The aim was to find the biaxial strain in the (11-20) plane at which the volume per atom of In3CoCu (P3m1) reached 19.13 Å³, within 0.04 Å³. This was answered with PBE calculations in VASP. Runs were possible only at the following settings: -1, 0, +1 and +2 %.

At 0 %, the first run gave 18.79 Å³.
The next setting, +1 %, was chosen on the side indicated by the fact that stretching a crystal usually gives it more volume, as the value so far was too low. It gave 19.00 Å³.
The last two runs, joined by a straight line, met the target near +1.6 %. The next run used +2 %, as near as was available, and gave 19.21 Å³.
Results for +1 % and +2 %, neighbouring settings, fell on either side of 19.13 Å³, both outside the tolerance, so no setting was found. The result for +2 %, 19.21 Å³, was the closest. On a straight line between the two results the target would be reached at about +1.6 %.